Matching a required density within a set of crystals that contain bismuth

For 13 crystals that contain bismuth, the aim is to find one with a density of 6.6 g/cm³ (tolerance 0.2 g/cm³). The density was obtained one candidate at a time, using SevenNet-l3i5 in SevenNet.

Already known for each candidate is the mean atomic mass, as listed here:

```
candidate              mean atomic mass (u)
La2BiO2 (I4/mmm)                        104
CuAg2Bi (Pmm2)                          122
KBiO2 (R-3m)                             70
RbRu2BiO6 (P4/mmm)                       59
AuSn2Bi2 (C222)                         170
Sr2NbBiO6 (I4/m)                         57
Ni4BiAs3 (Pmm2)                          84
ScNiBi (half-Heusler)                   104
Bi8TeSe3O8 (C2/m)                       108
Na3CaBiSe4 (P-43m)                       70
Bi2SCl2O (P-4m2)                         89
GaIn2BiO6 (R3)                           60
HoPtBi (P4_2/mmc)                       190
```

The choice was guided by a trend seen in earlier results for crystals that contain bismuth: a higher mean atomic mass mostly comes with a higher density. Na3CaBiSe4 was calculated first and gives 3.6 g/cm³. Too low a value is obtained, so the search moves to a higher mean atomic mass. CuAg2Bi, at 122 u, gives 10.2 g/cm³. The linear estimate based on the last two points gives a mean atomic mass of about 94 u. Among the candidates not yet calculated, Bi2SCl2O is closest at 89 u. It gives 6.6 g/cm³. This is therefore the crystal that was being looked for, with the target of 6.6 g/cm³ met within tolerance.